At which strain along [010] under uniaxial stress does the uniaxial stress of Si7GeSn4 (Cm) reach 0.928 GPa, within 0.200 GPa? I answer this question with LDA calculations in CP2K 2026.2. For this question, I am limited to -2, -1, +1 and +2 %.

A run at +2 % comes first, and it yields 2.022 GPa. My result is too high at this point. Since more stretching needs more tensile stress, the next setting should be +1 %. It gives 0.979 GPa. That is close enough to the target of 0.928 GPa, and I stop after two runs.